The goal is a volume per atom of 20.19 Å³ for LiHg3 (P6_3/mmc), within 0.03 Å³. We look for the biaxial strain in the (0001) plane that gives it. The runs use PBEsol in the unnamed plane-wave code. The catch is that runs exist for 0, +1.2, +2.4 and +3.6 % and for nothing in between.

First try: +2.4 %. That gives 20.54 Å³.

Right now we are too high. From physics, stretching a crystal usually gives it more volume. So the next run should use 0 %. That run gives 20.18 Å³.

That is close enough to the target. The search took two runs.

If we interpolate between the runs, we get about +0.07 % for exactly 20.19 Å³.